The task is to find the strain along [111] under uniaxial stress at which Mn4N (Pm-3m) has a mean nearest-neighbour distance of 2.0241 Å, within 0.0004 Å, using MACE-MPA-0 in MACE. Calculations are available only at the following settings: -1.6, -0.8, 0, +0.8 and +1.6 %.

Starting at 0 %, the value comes out as 2.0226 Å. Because stretching a crystal usually moves its atoms apart and the value so far is too low, +1.6 % is the setting to try next. It gives 2.0243 Å.

The result meets the target of 2.0241 Å within the tolerance, so no further run is needed. The search took two runs. Exactly 2.0241 Å would follow at about +1.412 %, by interpolation between the runs.